The search concerned 8 crystals of space group Imm2 that contain nitrogen. A density of 9.0 g/cm³, with a tolerance of 0.2 g/cm³, was to be found, and the candidates were calculated one at a time at the PET-MAD-S 1.6 level with UPET 0.3.1. The mean atomic mass was available for every candidate in advance and is tabulated below.

```
candidate    mean atomic mass (u)
TaWN2                        98.2
Hf2Nb3SiCN3                  71.8
WMo3N4                       66.0
ZrHf2TaNbN5                  79.2
Ti3MoN2                      44.6
Y2AlIn2N5                    50.4
B5P3N2                       17.5
ZrTaNbN3                     67.9
```

For crystals of space group Imm2 that contain nitrogen, it was found earlier that the density is mostly higher where the mean atomic mass is higher. This trend is used in selecting candidates. The calculations began with TaWN2, whose density came out as 15.6 g/cm³. The value exceeds the target. Accordingly, Y2AlIn2N5, whose mean atomic mass is lower at 50.4 u, was calculated next and yielded 6.6 g/cm³. A linear estimate from the last two results indicated a mean atomic mass of about 63.1 u. The nearest remaining candidate, WMo3N4 (66.0 u), yielded 10.9 g/cm³. The search was ended without a match. From the results obtained so far and the rule by which the search was guided, the mean atomic mass of the wanted crystal is expected to lie between 50.4 u and 66.0 u, but none of the untried candidates falls in that interval. The closest result was obtained for WMo3N4, with 10.9 g/cm³.